### GaN (wurtzite): band gap against isotropic strain

At which isotropic strain does the band gap of GaN (wurtzite) reach 1.71 eV, to within 0.02 eV? Calculations with PBE in the unnamed plane-wave code answer this. The choice is restricted to 0, +1.3, +1.47 and +2.32 %.

Starting at +1.3 %, the value comes out at 1.45 eV. Too low. The direction is not yet known, so a second run is made at +2.32 %. It gives 1.26 eV.

Drawing a straight line through the last two results puts the target near −0.10 %. At 0 %, the nearest available, the value is 1.71 eV. This lies close enough to the target of 1.71 eV, and the search stops after three runs.